We seek the shear strain between [110] and [001] at which AlBP2 (P-4m2) has a band gap of 0.57 eV (tolerance 0.01 eV). The band gap is calculated with PBE, using PySCF. The crystal structures had previously been relaxed with PBEsol. We may carry out runs at 0, +1.5, +3 and +4.5 % and at no intermediate or additional settings.

Run 1 at 0 %: 0.72 eV. The first run, at the outermost setting, gave a value that is too high. With that, the search can only move in one direction. Next comes +3 %, with a result of 0.65 eV. Continuing in the same direction, at +4.5 % the result is 0.57 eV. This falls within the tolerance, which ends the search.